Which share of Zn replaced by Mg gives ZnSiN2 (P3m1) a shear modulus of 81 GPa, allowing 1 GPa? The answer comes from calculations with PBE, run in the unnamed code. Runs can only be done at 0, 33.3, 66.7 and 100 %. Nothing in between is available.

A first run at 66.7 % gives a value of 86 GPa. With the value too high and no trend from one run, the next calculation at 100 % gives 81 GPa. The run at 100 % gives 81 GPa, which meets the target, after two runs in total.